This section describes a search among 12 crystals that contain tantalum for one whose mean nearest-neighbour distance equals 2.225 Å, within 0.030 Å. Each candidate is calculated individually with r2SCAN in VASP 6.6.1.

Each candidate is listed below together with its mean atomic mass, which is already known.

| candidate | structure | mean atomic mass (u) |
|---|---|---|
| Ba2TaSbO6 | Fm-3m | 67 |
| TaSi | rock salt | 105 |
| Ta2Nb3C5 | C2/m | 70 |
| TaNb4P5 | Amm2 | 71 |
| TaNb5As6 | P-6m2 | 91 |
| HfTi2TaO8 | Imm2 | 49 |
| TaNb5C6 | P-6 | 60 |
| LaScTa2O8 | P2 | 56 |
| TiTaNb2Co4 | Amm2 | 81 |
| Ti3TaNbRu5 | Pm | 92 |
| TiTaVAl5 | P4/mmm | 52 |
| TaSiC2 | P6_3mc | 58 |

In earlier results for crystals that contain tantalum, those with a higher mean atomic mass have mostly shown a larger mean nearest-neighbour distance. The search makes use of this relation when selecting candidates.

The first candidate is LaScTa2O8, whose mean nearest-neighbour distance comes out as 1.980 Å. Since the result falls short of the target, the next candidate should have a higher mean atomic mass. Ta2Nb3C5, at 70 u, is selected and yields 2.213 Å. This is the crystal that was sought, and the search concludes here.